At which biaxial strain in the (001) plane does the in-plane stress of AlB2PN2 (Cm) come to -1.154 GPa, within 0.200 GPa? Calculations with PBE+D3(BJ), carried out in VASP, are used to answer this. Only the settings -1, -0.5, +0.5 and +1 % are available for the runs.

At -1 %, the first calculation yields -1.797 GPa. The result so far is too low, and since more stretching needs more tensile stress, the setting -0.5 % is the appropriate next step. It gives -1.127 GPa. The target is thus met within the tolerance, and the search concludes after two runs.